# Finding a crystal with the right density of states near the Fermi level among films that contain ruthenium

We have 12 films that contain ruthenium, and we want the one whose density of states near the Fermi level comes to 0.49 states/eV per atom, give or take 0.04 states/eV per atom. Each candidate gets its own PBEsol calculation in VASP 6.6.1.

We start from what earlier calculations tell us about the mean nearest-neighbour distance of each candidate:

```
candidate         crystal structure                     film  mean nearest-neighbour distance (Å)
Ba2RuO4(001)                 I4/mmm                   13.3 Å                                 2.20
NiRuSi(10-10)                 P-62m                   17.3 Å                                 2.40
CoNiRu(010)                    Pmm2                    8.9 Å                                 2.43
RuRe3(100)                     Imm2                    8.2 Å                                 2.57
RuB2(100)                      Pmmn                    8.6 Å                                 1.88
AgRu3(110)                   P4/mmm                    5.7 Å                                 2.59
TiRu2W(110)                  P4/mmm                   10.4 Å                                 2.58
Ru2SeO3(100)                      –   9 Å, Se at the surface                                 2.00
NiRuGe2(001)                 P2_1/m                   12.6 Å                                 2.37
Ru3W3Se2O10(100)                  –  10 Å, Se at the surface                                 1.99
IrRu(110)                    P4/mmm                    7.6 Å                                 2.58
Ru5Se2O8(100)                     –  11 Å, Se at the surface                                 1.98
```

Earlier results give a useful rule for films that contain ruthenium: where the mean nearest-neighbour distance is larger, the density of states near the Fermi level is mostly higher as well. We let this guide the choice.

1. Our first choice is Ru2SeO3(100), and we get 0.61 states/eV per atom.
2. The result exceeds the target, so a smaller mean nearest-neighbour distance is needed. RuB2(100) has 1.88 Å and gives 0.29 states/eV per atom.
3. A straight line through the two latest results crosses the target at a mean nearest-neighbour distance of about 1.96 Å. So we pick Ru5Se2O8(100), with 1.98 Å, and get 0.50 states/eV per atom.

This result is close enough to 0.49 states/eV per atom, which makes it the crystal we were after.